## Selecting among crystals of space group P6_3mc by minimum direct gap

We seek, among 10 crystals of space group P6_3mc, a crystal whose minimum direct gap is 1.054 eV, to within 0.100 eV. Candidates are calculated one after another with LDA in GPAW. The structures used here come from an earlier relaxation with PBEsol. The following table gives the known mean atomic mass of each candidate.

```
candidate  mean atomic mass (u)
ZnHgS2                     82.5
BaGeO3                     51.6
ZrC                        51.6
K6ZnS4                     38.9
MgS                        28.2
Zn2GeO3                    41.9
CdS                        72.2
ZnSe                       72.2
ZnBeS2                     34.6
ZnTe                       96.5
```

Among crystals of space group P6_3mc, a higher mean atomic mass has in earlier results mostly gone together with a smaller minimum direct gap. The search draws on this tendency.

Starting with BaGeO3, we obtain 3.526 eV. The next candidate, ZnTe, has a higher mean atomic mass of 96.5 u, since the last result was too high. It gives 1.111 eV. The result falls within the tolerance around the target. This crystal is therefore the one looked for, found after two runs.